## Rh (fcc): the biaxial strain in the (001) plane that gives a chosen density of states near the Fermi level

At which biaxial strain in the (001) plane does the density of states near the Fermi level of Rh (fcc) come to 1.265 states/eV per atom? The tolerance is 0.004 states/eV per atom. Runs are done with PBEsol in the unnamed code. The choice is limited to -1.6, -0.8, 0, +0.8 and +1.6 %. Runs at other settings are not possible.

First setting 0 %. The value comes out as 1.282 states/eV per atom.

The value lies above the target. A second run at -0.8 % should show the direction. It gives 1.264 states/eV per atom. Target met: -0.8 % gives 1.264 states/eV per atom. Runs made: two runs.